# Finding the biaxial strain in its plane for a set mean nearest-neighbour distance in Bi2S3 (single layer)

The search varies the biaxial strain in its plane until the mean nearest-neighbour distance of Bi2S3 (single layer) matches 2.768 Å within 0.002 Å, using r2SCAN in GPAW. Runs are possible at -2, -1, 0, +1 and +2 % only.

At +2 %, the first calculation gives 2.798 Å. So far the result is too high, and stretching a crystal usually moves its atoms apart. The next run therefore uses +1 % and yields 2.789 Å. A straight line through the last two runs reaches the target at about -1.3 %. The nearest available setting is -1 %, and it gives 2.773 Å. A straight line through the two latest results meets the target near -1.6 %. The closest available setting is -2 %, which gives 2.765 Å. No available setting meets the target of 2.768 Å. It lies between the results for the neighbouring settings -2 % and -1 %, neither of which comes close enough. The nearer one, -2 %, gives 2.765 Å, and linear interpolation places the target near -1.6 %.